The goal was to find, among 14 crystals that contain aluminium, a crystal with a mean nearest-neighbour distance of 2.26 Å, give or take 0.03 Å. Candidates were calculated one by one with PBEsol in VASP 6.6.1.

For each candidate, the mean atomic mass was known beforehand:

| candidate | mean atomic mass (u) |
|---|---|
| ZrHfAl2Ni2 (Amm2) | 73.5 |
| Al2BAs2P (I-4m2) | 40.9 |
| Al2CuRh (Heusler) | 55.1 |
| ScAlP2 (P3m1) | 33.5 |
| CaAl2Se4 (I-4) | 58.6 |
| AlBN2 (P4/mmm) | 16.5 |
| AlRh2 (I4/mmm) | 77.6 |
| AlAg2BS4 (I-4) | 47.7 |
| Zr2AlRh4Sb (R-3m) | 92.9 |
| Mg2AlIn (P2/m) | 47.6 |
| Al2CoCu (P4/mmm) | 44.1 |
| MgAlGaO4 (Cm) | 26.4 |
| Ti2AlCu (I4/mmm) | 46.6 |
| Al3NiRhIr (P3m1) | 72.5 |

Earlier results for crystals that contain aluminium showed that those with a higher mean atomic mass mostly had a larger mean nearest-neighbour distance, and this guided the choice.

The calculation for Ti2AlCu, the first candidate, gave 2.73 Å.

Since the value was above the target, AlBN2 was tried next, with a lower mean atomic mass of 16.5 u. The result was 1.91 Å.

According to a linear estimate, the target corresponded to a mean atomic mass of about 29.3 u. The best match left was MgAlGaO4, at 26.4 u, giving 1.90 Å.

Contrary to the rule of thumb, MgAlGaO4 took the value further from the target. The mean atomic mass alone did not decide the outcome, and the search continued. Since the value was below the target, Al2CoCu was tried next, with a higher mean atomic mass of 44.1 u. The result was 2.48 Å.

The last two points, on a straight line, placed the target at a mean atomic mass of about 37.4 u. Among those left, Al2BAs2P with 40.9 u came closest. Its result was 2.26 Å.

This settled it: Al2BAs2P reached 2.26 Å, meeting the target of 2.26 Å after five runs.